MS2 calculations in VASP are used to identify, among 9 crystals that contain germanium, a crystal whose band gap equals 2.568 eV within 0.070 eV. One candidate is calculated at a time. All calculations were carried out on structures previously relaxed with PBE. For every candidate, the mean atomic mass is already available and is listed below.

| candidate | mean atomic mass (u) |
|---|---|
| SiGeN2O (P1) | 29 |
| SiGeO4 (P2_1/c) | 27 |
| Pt2SiGe (Pmc2_1) | 123 |
| SiGeO4 (P2_12_12) | 27 |
| TiGe2SnO6 (P4/mmm) | 41 |
| TiGeO3 (Amm2) | 34 |
| HfGeO3 (Amm2) | 60 |
| ZrHfGe2S8 (P2) | 56 |
| ZrGeO3 (Amm2) | 42 |

In previous results for crystals that contain germanium, the mean atomic mass and the band gap tend to move in opposite directions, so a higher mean atomic mass is taken to indicate a smaller band gap when candidates are selected.

Calculation of the first candidate, SiGeN2O, gives 3.827 eV.

A higher mean atomic mass is sought next because the value is too high, and ZrHfGe2S8, with a mean atomic mass of 56 u, gives 1.594 eV.

A straight line through the last two results places the target at a mean atomic mass of about 44 u. Of the remaining candidates, ZrGeO3 (42 u) lies closest and gives 2.564 eV.

The target of 2.568 eV is thus met by this crystal, and no further candidates were examined.